Calculations with PBE+U in VASP 6.6.1 were run on one candidate at a time to find which of 10 crystals of space group Cmcm had a formation energy of -1.704 eV/atom, within 0.040 eV/atom.

The candidates and their known mean atomic mass were as follows.

```
candidate    mean atomic mass (u)
CrTl2O3                        85
RbGd2Au3Te5                   148
SrMnSi2O7                      28
Na4LuCrO5                      36
MgVMnO4                        28
CrCd2PO6                       40
Ca3CrIr2O9                     47
LiHfNiO4                       44
Ni2AgAuF6                      54
NaVHgO4                        48
```

Candidates were picked using a trend seen in earlier results for crystals of space group Cmcm, where those with a higher mean atomic mass mostly showed a higher formation energy.

Starting with RbGd2Au3Te5, the result was -1.059 eV/atom.

The value was too high. The search moved to a lower mean atomic mass with CrTl2O3 (85 u), which gave -1.495 eV/atom.

The last two results, joined by a straight line, suggested a mean atomic mass of about 55 u. The next run was therefore for Ni2AgAuF6, at 54 u, and gave -1.702 eV/atom.

This crystal met the tolerance, and the search ended with it. In total, three runs were made.